### Band gap of Si2GeSnO8 (Pm) as a function of biaxial strain in the (100) plane

Target: a band gap of 3.300 eV ± 0.020 eV for Si2GeSnO8 (Pm). Parameter varied: biaxial strain in the (100) plane. Method: r2SCAN, VASP. Calculations can be carried out at the following settings only: -2.25, -1.5, -0.75 and 0 %.

An initial run at 0 % returns 3.151 eV. Since the result at the extreme setting was already too low, the search continues on the one remaining side with -0.75 %, which gives 3.258 eV. Not far enough yet. The next setting, -2.25 %, lies further in the same direction and returns 3.497 eV. Since the target falls between the values at -2.25 % and -0.75 %, -1.5 % is chosen next and yields 3.373 eV. Settings -1.5 % and -0.75 % are neighbours, and the target of 3.300 eV lies between their results. Neither result is acceptable. The closest is that for -0.75 %, namely 3.258 eV, and linear interpolation between the two suggests the target would be met at about -1.02 %.